For IrSi (Pnma), we look for the share of Ir replaced by Co at which the volume per atom equals 12.707 Å³ within a tolerance of 0.100 Å³. The answer is found by running PBEsol calculations in Quantum ESPRESSO 7.5 at several settings. Calculations in this data set can be run only at 0, 25, 50 and 100 %, and no intermediate settings are available.

A first calculation at 100 % returns 11.258 Å³.
The search began at one end of the settings, where the result turned out too low. Only one direction was left open after that, and the following run, at 25 %, gave 13.294 Å³.
A straight line through the last two runs reaches the target at about 47 %. The nearest available setting is 50 %, and the run there gives 12.672 Å³.
As this lies within the tolerance of the target, the search ended at this point.